We search 13 crystals that contain scandium for a volume per atom of 11.0 Å³, within 0.4 Å³, calculating one candidate at a time with LDA in Quantum ESPRESSO.

Each candidate's mean atomic mass is known already. These values are listed below.

| candidate | structure | mean atomic mass (u) |
|---|---|---|
| ScGa2InN4 | P-42m | 44 |
| ScAlN2 | Cm | 25 |
| YSc2InN4 | R-3m | 44 |
| ScInCS | P3m1 | 51 |
| Sc2Ru2AsP | P-6 | 66 |
| Sc2SeO2 | I4/mmm | 40 |
| ScAu2 | I4/mmm | 146 |
| ScInGeS | P3m1 | 66 |
| ScInO3 | P6_3/mmc | 42 |
| ScInO3 | P3m1 | 42 |
| Y2ScInN4 | R3m | 49 |
| ScB2 | P6/mmm | 22 |
| Sc3GaN4 | Pmmm | 33 |

Earlier results for crystals that contain scandium show that those with a higher mean atomic mass mostly have a larger volume per atom, and we use this to guide the choice of the next candidate. ScInGeS is calculated first, and its volume per atom is 23.3 Å³. The result is too high, so we pick ScB2, which has a lower mean atomic mass of 22 u. Its calculation gives 9.6 Å³. Drawing a straight line through the last two results, we expect the target near a mean atomic mass of 26 u. The closest remaining candidate is ScAlN2 (25 u), which yields 11.2 Å³. This is the crystal we were looking for, so the search ends here after three runs.